**A search through crystals of space group C2/m for a given volume per atom**

Which of 9 crystals of space group C2/m has a volume per atom of 10.08 Å³, within 0.60 Å³? We calculate the volume per atom for one candidate at a time. Each run uses PBEsol in VASP.

Each candidate comes with a known mean atomic mass. Here are the values.

| candidate | mean atomic mass (u) |
|---|---|
| LaAlCu2O4 | 44.6 |
| Ta2Nb3As5 | 101.5 |
| CoNi6 | 58.7 |
| YHf | 133.7 |
| Al2NiRh | 53.9 |
| Pb6SeS5 | 123.5 |
| WSe3 | 105.2 |
| Hf2Ti2VN5 | 57.4 |
| Ag3BiSe4 | 106.1 |

The choice is guided by earlier results for crystals of space group C2/m. In those, the mean atomic mass and the volume per atom mostly increase together. A higher mean atomic mass therefore points to a larger volume per atom. Ta2Nb3As5 is calculated first. Its volume per atom is 18.49 Å³. Too high. We move to a lower mean atomic mass and choose Hf2Ti2VN5 (57.4 u). The result is 10.08 Å³. The result is close enough to the target. This crystal is the answer.